Searching among crystals of space group C2 that contain copper for a target formation energy

The question here is which of 8 crystals of space group C2 that contain copper has a formation energy of 0.0665 eV/atom, within 0.0090 eV/atom. The formation energy is calculated for one candidate at a time with PBE in Quantum ESPRESSO.

The following table gives the known mean atomic mass of every candidate.

```
candidate     mean atomic mass (u)
In3Cu5O4                        61
VGaCu4Se8                       72
Cu4SiCO6                        33
In3Cu7                          79
In2Cu2Se3S                      78
Al8Cu2PtRu                      53
LiCuAg6O4                       65
In2CuAgSe2S2                    78
```

For crystals of space group C2 that contain copper, earlier results indicate that a higher mean atomic mass usually comes with a higher formation energy. The search uses this as a guide.

1. The first candidate is Cu4SiCO6, with a formation energy of −1.0398 eV/atom.
2. To bring the value up, the next candidate is In3Cu7, whose mean atomic mass is higher at 79 u. The result is 0.0673 eV/atom.

Since the result is close enough to the target of 0.0665 eV/atom, this is the crystal sought, found after two runs.